The question addressed here is at which pressure the lattice parameter c of SrAl2SnO6 (I-42m) comes to 7.395 Å, allowing a deviation of 0.001 Å. Calculations with r2SCAN, run in VASP, are used to answer it. Calculations in this data set can be run only at 0, 2, 4 and 6 GPa, and no intermediate settings are available.

At 0 GPa, the starting point, the calculation yields 7.402 Å. The value so far was too high, and since pressure usually shortens the lattice parameters, the search moved to 2 GPa, which gave 7.395 Å. With this the search was complete, since the result is within the tolerance.